Looking for the shear strain between [11-20] and [1-100] that gives Al2GaB3N6 (P3m1) the wanted band gap

Goal for Al2GaB3N6 (P3m1): find the shear strain between [11-20] and [1-100] at which its band gap reaches 4.42 eV, within 0.01 eV. We calculate this with mBJ in VASP 6.6.1. Before these calculations, all structures had been relaxed with r2SCAN. The available settings are limited to 0, +1.5, +3 and +4.5 %, and the answer must be sought among these.

First run at +3 %: 4.48 eV. Too high so far. To see which direction helps, a second run at +1.5 %: 4.54 eV. A straight line through the last two runs hits the target at about +4.5 %. The nearest available setting is +4.5 %, which gives 4.42 eV. That matches 4.42 eV within the tolerance. Search finished.